At which share of Ga replaced by B does the mean nearest-neighbour distance of GaAlAs2 (P3m1) come to 2.448 Å, within 0.010 Å? Calculations with PBEsol in VASP 6.6.1 answer this. Results are available for 0, 33.3, 66.7 and 100 %, and nowhere in between.

Starting at 100 % gives a value of 2.183 Å. With the first run at an extreme setting and a result below the target, there is no room to go further out. The search continues with 66.7 % and obtains 2.235 Å. The last step went the right way but not far enough, so the next run goes further, to 33.3 %. It gives 2.294 Å. Moving the same way, only further, the next run is at 0 % and gives 2.453 Å. Since this lies within the tolerance of the target, no further runs are needed. By interpolation, the setting for exactly 2.448 Å is about 1.0 %.